For GeSnBi4Te8 (Cm), which share of Bi replaced by Sb gives a mean nearest-neighbour distance of 3.013 Å, to within 0.002 Å? Calculations with PBE+D3(BJ), run in VASP, will tell us. Calculations can only be run at the following settings: 0, 25, 50, 75 and 100 %.

A first run at 50 % yields 2.996 Å.

This is too low. With only one run it is not clear which way to go, so a second run is made at 0 %. It gives 3.031 Å.

A linear estimate from the last two runs puts the target at about 26 %. The nearest setting we can use is 25 %, giving 3.012 Å.

That is within the tolerance, so the search finishes after three runs.